We had 14 crystals of space group R3 and wanted one with a band gap of 3.532 eV, give or take 0.100 eV. Each candidate took its own PBE calculation in Quantum ESPRESSO, one after the other. All the crystal structures had been relaxed beforehand with PBEsol, and those were the structures the calculations used.

The table below gave the mean atomic mass of each candidate, known before the search started.

```
candidate       mean atomic mass (u)
AlBi3O6                        74.99
Li2TaNbO6                      38.37
MgCdSn2O6                      47.01
LuGa2InO6                      52.52
Sc4AlGa3O12                    30.40
Li2Ta3NbAg2O12                 52.87
LaAlFe2O6                      37.36
ZrCdAu6S6                     112.70
ZnSnBi2O6                      69.80
NaLiNb2O6                      31.17
Mg2SiGeO6                      24.53
FeRuBi2O6                      67.09
YAl2InO6                       35.37
AlGa3O6                        33.21
```

Earlier work on crystals of space group R3 had shown that a higher mean atomic mass mostly meant a smaller band gap, so we chose accordingly.

The search began with LaAlFe2O6, at 0.691 eV. To bring the value up, the next pick had a lower mean atomic mass. It was Mg2SiGeO6, whose mean atomic mass was 24.53 u, and the result was 4.673 eV. A straight line through the last two results put the target at a mean atomic mass of about 28.21 u. Of the crystals left, Sc4AlGa3O12 came nearest, with 30.40 u, and it gave 4.080 eV. We drew a straight line through the last two points, which hit the target at a mean atomic mass of about 35.82 u. The closest remaining candidate was YAl2InO6 (35.37 u), and it came out at 3.478 eV. So this was the crystal we had been looking for.